**Density of Ta2WMoN4 (P3m1) as a function of pressure**

For Ta2WMoN4 (P3m1), the pressure is sought at which the density equals 14.238 g/cm³ to within 0.010 g/cm³. Each run uses PBEsol in VASP. The available settings are limited to 0, 2, 4 and 8 GPa.

At 2 GPa, the first run yields 14.161 g/cm³. So far the value is too low. The next setting, 8 GPa, is chosen on the side indicated by the fact that pressure raises the density, and it gives 14.380 g/cm³. A linear estimate from the last two runs places the target near 4.1 GPa. The closest setting that can be run is 4 GPa, and it gives 14.235 g/cm³. This run is within the tolerance, and the search concludes after three runs.